# LaLuAl2O6 (P4/mmm): finding the pressure that gives the wanted lattice parameter c

The lattice parameter c of LaLuAl2O6 (P4/mmm) should come to 7.394 Å (tolerance 0.006 Å). The pressure is varied, and each setting is calculated with PBEsol in VASP. We can set up runs at 0, 3, 6 and 12 GPa and at no other setting.

The first setting tried is 0 GPa, which gives 7.424 Å. Pressure usually shortens the lattice parameters. With the value too high, that points to 6 GPa as the next setting. Result: 7.358 Å. On a linear estimate the target lies at about 2.7 GPa. The closest setting that can be run is 3 GPa: 7.390 Å. Target reached, and the search ends after three runs.

Each run from the steps above appears here in sequence.

```
pressure (GPa)	c (Å)
0	7.424
6	7.358
3	7.390
```